Problem: which of 10 crystals that contain tellurium has a maximum atomic spin moment of 3.766 μB within 0.080 μB? The maximum atomic spin moment is calculated one candidate at a time with PBE in GPAW. For each candidate, the density of states near the Fermi level is available from earlier calculations. The values are these:

```
candidate                   DOS within 0.2 eV of the Fermi level (states/eV per atom)
MnSnTe3 (R3)                                                                     0.45
ScFeTe3 (cubic perovskite)                                                       1.53
Cd2FeAgTe4 (Cm)                                                                  0.56
CoGe2TeO6 (Fm-3m)                                                                0.59
Co3CuTe4 (P2/m)                                                                  0.74
Fe2TeO (P2_1/m)                                                                  0.69
CrCdTe2 (R3m)                                                                    0.53
MnZnTe2 (P-3m1)                                                                  0.43
NbVTe5 (Amm2)                                                                    0.52
FeBiTe3 (cubic perovskite)                                                       1.02
```

In earlier results for crystals that contain tellurium, the maximum atomic spin moment mostly falls as the density of states near the Fermi level rises: a higher density of states near the Fermi level goes with a smaller maximum atomic spin moment. The candidates are chosen accordingly.

Starting with Co3CuTe4, the calculated maximum atomic spin moment is 0.705 μB. Since the value lies below the target, MnZnTe2 is chosen for its lower density of states near the Fermi level of 0.43 states/eV per atom. It yields 4.048 μB. A linear estimate gives about 0.46 states/eV per atom for the density of states near the Fermi level required. Among the candidates not yet calculated, MnSnTe3 is closest at 0.45 states/eV per atom. Its result is 3.585 μB. The search ends without a result. From the results so far and the rule that guided the search, the wanted crystal should have a density of states near the Fermi level between 0.43 states/eV per atom and 0.45 states/eV per atom. No untried candidate lies in this range. The closest result is that of MnSnTe3, 3.585 μB.